**Search over strain along [010] under uniaxial stress for a target mean nearest-neighbour distance in TiCrCN (Cm)**

At which strain along [010] under uniaxial stress does the mean nearest-neighbour distance of TiCrCN (Cm) come to 2.0788 Å, within 0.0007 Å? This is determined by calculations with PBE in VASP 6.6.1. The search is confined to 0, +1.2, +2.4 and +3.6 %, since runs are possible at these settings only.

A first run at +2.4 % gives a value of 2.0708 Å.

Too low. With one point the trend is unknown, so +1.2 % is tried next, giving 2.0747 Å.

Fitting a straight line to the last two results puts the target near -0.1 %. A run at 0 %, the nearest available setting, yields 2.0791 Å.

This agrees with the target within tolerance, which ends the search.